This search looked for a crystal among 12 crystals that contain tellurium whose entropy at 298 K came to 38.68 J/(K·mol of atoms) within 0.60 J/(K·mol of atoms), calculating each candidate in turn with PBEsol in VASP.

The candidates and their known values of mean atomic mass were as follows.

\begin{tabular}{lr}
\hline
candidate & mean atomic mass (u) \\
\hline
BaTe (rock salt) & 132.5 \\
MgZnTe2 (P-4m2) & 86.2 \\
InCuTe2 (I-42d) & 108.4 \\
Mg2TeS (P3m1) & 52.1 \\
HfTeS (F-43m) & 112.7 \\
TlSbTe2 (R-3m) & 145.3 \\
MgCd2TeS2 (P3m1) & 73.5 \\
HfSnTe4 (I-4) & 134.6 \\
MgCd2Te3 (I-4m2) & 105.3 \\
Zn2TeSe (R3m) & 84.3 \\
CdTe (zinc blende) & 120.0 \\
Sn3PbTe4 (Pm-3m) & 134.2 \\
\hline
\end{tabular}

In earlier results for crystals that contain tellurium, those with a higher mean atomic mass had mostly shown a higher entropy at 298 K. The candidates were selected on this basis.

MgCd2TeS2 was calculated first and gave 37.28 J/(K·mol of atoms). Since the value was below the target, the search moved to a higher mean atomic mass with Zn2TeSe, at 84.3 u, which gave 38.55 J/(K·mol of atoms). Zn2TeSe met the target with 38.55 J/(K·mol of atoms), after two runs.